The question is at which biaxial strain in the (110) plane the band gap of ZnN2O6 (Pa-3) reaches 3.24 eV, within 0.01 eV. I answer it with PBEsol calculations in Quantum ESPRESSO 7.5. My calculations are restricted to the settings -4.5, -3, -1.5 and 0 %, so I cannot evaluate any value in between.

I start at 0 %. The result is 3.41 eV. -3 % is my second choice: the first run sat at one end of the available settings and returned a value that was too high, so the remaining options all lie on one side. The run with -3 % gives 3.24 eV. With 3.24 eV at -3 %, the target of 3.24 eV is met. I needed two runs.